For HfWN2 (P-6m2), the goal is a density of 14.67 g/cm³, with a tolerance of 0.01 g/cm³. The setting to vary is the strain along [0001] under uniaxial stress, and each run is a CHGNet 0.3.0 calculation in the chgnet package. The available runs cover -1.2, 0, +1.2 and +2.4 % and nothing in between.

At 0 %, the first calculation yields 14.64 g/cm³. So far the result is too low, and stretching a crystal usually lowers its density. That points the search toward -1.2 %, where the value becomes 14.67 g/cm³. This lies close enough to the target to end the search.